### Looking for a target band gap among crystals of three elements

The question here is which of 16 crystals of three elements has a band gap of 1.98 eV, within 0.10 eV. We calculate the band gap for one candidate at a time with revPBE in ABINIT 10.8.3.

Here is the formation energy of each candidate, taken from earlier calculations.

```
candidate         structure  formation energy (eV/atom)
AlGaAu         half-Heusler                     −0.3180
ZnSiN2                  R3m                     −0.3415
HfTiO4                P-4m2                     −2.9624
ZrMoH                  Amm2                     −0.0448
Al2PN                   R3m                     −0.6067
MgSnN2                 P3m1                     −0.1045
CaPbS2               P4/mmm                     −1.2812
CaTiO3     cubic perovskite                     −2.9160
CaPbTe2              P4/mmm                     −1.0329
MgSiN2                 P3m1                     −0.6800
ZnGeN2                  R3m                      0.1036
BaTiO3     cubic perovskite                     −2.9178
SiGe5N8               F-43m                      0.0909
B2PN                    R3m                     −0.1849
CaPbSe2              P4/mmm                     −1.2449
ZrHfO4                P-4m2                     −3.2292
```

To choose among the candidates, we lean on earlier results for crystals of three elements. In those, a higher formation energy mostly came with a smaller band gap.

Our first calculation is for Al2PN. The result is 0.00 eV. That is too low, so we pick a crystal with a lower formation energy next: CaTiO3, whose formation energy is −2.9160 eV/atom. It gives 1.92 eV. This is close enough to the target of 1.98 eV, so the search ends with this crystal after two runs.